This memo tracks a search on CsPbBr2Cl (P4/mmm). The strain along [100] under uniaxial stress is varied until the density is 4.327 g/cm³ within 0.007 g/cm³. All runs use PBE in Quantum ESPRESSO. The run grid is fixed at -4.5, -3, -1.5 and 0 %. Points between these settings cannot be run.

The first run is at 0 %. It gives 4.280 g/cm³. It is known that stretching a crystal usually lowers its density. The value is too low, so -3 % is the next setting. It gives 4.374 g/cm³. A linear estimate puts the target near -1.5 %. The run at -1.5 %, the nearest available, gives 4.327 g/cm³. This falls within the tolerance, and the search is done.